At which strain along [110] under uniaxial stress does the density of GePbC2 (P-4m2) reach 8.45 g/cm³, within 0.01 g/cm³? Calculations with PBEsol in Quantum ESPRESSO answer this. Values are available at -2, -1, 0, +1 and +2 %. Other settings have no entries.

The search begins at 0 %, with a result of 8.53 g/cm³. The value so far is too high. Since stretching a crystal usually lowers its density, the next run uses +1 %. It gives 8.49 g/cm³.

A linear estimate places the target at about +2.0 %. So the next run is at +2 %, which gives 8.46 g/cm³. The target is met within the tolerance. The search ends after three runs.